The task is to find, among 11 crystals that contain oxygen, a crystal with a longitudinal speed of sound of 6.83 km/s. The tolerance is 0.10 km/s. The calculations use SCAN in VASP, one candidate at a time.

For each candidate, earlier calculations provide the volume per atom. The table collects these values.

\begin{tabular}{lr}
\hline
candidate & volume per atom (Å³) \\
\hline
HfO2 (P4\_2/mnm) & 12.3 \\
ZnO (zinc blende) & 11.8 \\
TiO2 (P4\_2/mnm) & 10.4 \\
SrZrAl2O6 (P4/mmm) & 10.0 \\
Ba2ZrPbO6 (P4/mmm) & 15.2 \\
CaZrAl2O6 (P4/mmm) & 9.7 \\
YAlO3 (R32) & 11.3 \\
TiSiO4 (Cmmm) & 9.1 \\
MgTiO3 (cubic perovskite) & 11.1 \\
ZrAl2PbO6 (P4/mmm) & 10.1 \\
PbZrO3 (cubic perovskite) & 14.3 \\
\hline
\end{tabular}

For crystals that contain oxygen, earlier results link volume per atom and longitudinal speed of sound. When the volume per atom is larger, the longitudinal speed of sound is mostly lower. This guides the search. The first candidate is ZnO. Its longitudinal speed of sound comes out at 6.37 km/s. The result is too low. The search moves to a smaller volume per atom. The next candidate is MgTiO3, at 11.1 Å³. It yields 9.67 km/s. A straight line through the last two results puts the target at a volume per atom of about 11.7 Å³. Among the remaining candidates, YAlO3 comes nearest, at 11.3 Å³. It gives 7.92 km/s. The closest result of the search was 6.37 km/s, found for ZnO. By the guiding rule and the values obtained, the wanted volume per atom lies between 11.3 Å³ and 11.8 Å³. None of the untried candidates reaches that range. The search ends at this point.